The aim of this series of runs is to find the biaxial strain in the (0001) plane at which the strain normal to the plane of BN (P6_3/mmc) reaches 0.16 %, within 0.03 %. Each run is a rev-vdW-DF2 calculation in VASP. Runs can be carried out at -2, -1, +1 and +2 % and at no other settings.

A first calculation at −1 % returns −0.16 %. The result is too low, but one run cannot show which way the setting should change, so the next calculation is done at +2 %. It gives 0.32 %. A linear estimate from the last two runs places the target near +1.0 %, so the next run is made at the nearest available setting, +1 %. It yields 0.17 %. As this lies within the tolerance of the target, the search ended at this point.